The aim is to find the biaxial strain in its plane at which W3MoSe6S2 (single layer) has a band gap of 1.74 eV within 0.02 eV, using r2SCAN+rVV10 calculations in VASP. Runs are available only at -1, 0, +1 and +2 %.

The first run, at 0 %, gives 1.68 eV. The result is below the target. To learn the direction, a run at +1 % follows, which gives 1.57 eV. A linear estimate from the last two runs puts the target near −0.5 %. The closest setting available is −1 %, and it yields 1.74 eV. The result matches the target of 1.74 eV within the tolerance, so the search stops after three runs.